Using PBE in Quantum ESPRESSO, we calculate the electronic permittivity of 10 crystals that contain zirconium one at a time until one lies within 0.10 of 5.21. Earlier calculations give the band gap for every candidate. These values are collected in the following table.

```
candidate                  band gap (eV)
Li8ZrO6 (R-3)                      4.933
SrZrO3 (cubic perovskite)          3.326
Sr2ZrTiO6 (Fm-3m)                  2.427
MgZrF6 (Fm-3m)                     6.793
ZrPtGe (half-Heusler)              1.192
Ba2ZrHfO6 (Fm-3m)                  3.390
ZrTi3O8 (P-4m2)                    2.080
ZrHfO4 (I-4m2)                     4.082
Ba3ZrSn2O9 (P4/mmm)                1.210
ZrSiO4 (I4_1/amd)                  4.598
```

Within crystals that contain zirconium, earlier results show that the electronic permittivity is mostly lower when the band gap is larger. Candidates are chosen with this in mind. Starting with Li8ZrO6, we get 3.41. We need a higher value and therefore a smaller band gap. The next candidate, ZrSiO4 (4.598 eV), yields 4.16. This is too low, so the next candidate has a smaller band gap: Ba2ZrHfO6, with 3.390 eV. It gives 4.72. A straight line through the last two results puts the target at a band gap of about 2.333 eV. Of those left, Sr2ZrTiO6 comes nearest (2.427 eV), and it gives 5.28. With this result the target of 5.21 is met, and the search among the crystals is complete.